At what pressure does the volume per atom of NaLiNbO2 (P3m1) reach 12.956 Å³, within 0.090 Å³? Calculations with MACE-MPA-0 in MACE 0.3.16 answer this. Each run must use one of the listed settings. These are 0, 2.5, 5, 7.5 and 10 GPa.

We start at 7.5 GPa. The result is 12.246 Å³. Here the result is too low. It is known that pressure lowers the volume per atom. Following this, we try 5 GPa. It yields 12.608 Å³. The linear estimate from the last two runs is 2.6 GPa. Nearest to that is 2.5 GPa, which gives 12.933 Å³. The result matches 12.956 Å³ within the tolerance. We stop here.